Target: a band gap of 0.64 eV ± 0.08 eV. Candidates: 8 crystals of space group P-6m2. Method: GLLB-SC, GPAW, one candidate per run. Before these calculations, all structures were relaxed with rev-vdW-DF2. Already available for all candidates is the mean atomic mass, tabulated below.

```
candidate	mean atomic mass (u)
Mo2Te3Se	108.95
Al2PCl	30.10
Ga2PCl	51.47
In2PCl	74.02
GaN	41.87
GaTe	98.66
SiC	20.05
ZnSnS2	62.05
```

Earlier results for crystals of space group P-6m2 show that those with a higher mean atomic mass mostly have a smaller band gap. This guides the choice of candidates.

1. Candidate 1: ZnSnS2. Result: 1.04 eV.
2. Above target. Next: In2PCl, higher mean atomic mass (74.02 u). Result: 1.77 eV.
3. The outcome for In2PCl runs counter to the expected tendency. Clearly more than the mean atomic mass matters here. The search is continued. Since the value lies above the target, Mo2Te3Se is chosen for its higher mean atomic mass of 108.95 u. Its result is 0.57 eV.

The crystal sought has thus been found, and the search is complete.